For Zr2HfO6 (P-3m1), the effective hole mass is to be brought to 0.832 mₑ, within 0.001 mₑ, by choice of pressure. Each run is a calculation with GLLB-SC in GPAW 26.7.0. The crystal structures had been relaxed with PBE beforehand. Admissible settings: 0, 2, 4 and 8 GPa. No intermediate values can be computed.

The search begins at 0 GPa, where the value is 0.837 mₑ. The first run used a setting at one end of the range, and its value was too high. Only settings on one side remain, so the next run uses 4 GPa. It gives 0.831 mₑ. The deviation from the target 0.832 mₑ is within the tolerance. The search ends here. By interpolation between the runs, 0.832 mₑ lies at about 3.33 GPa.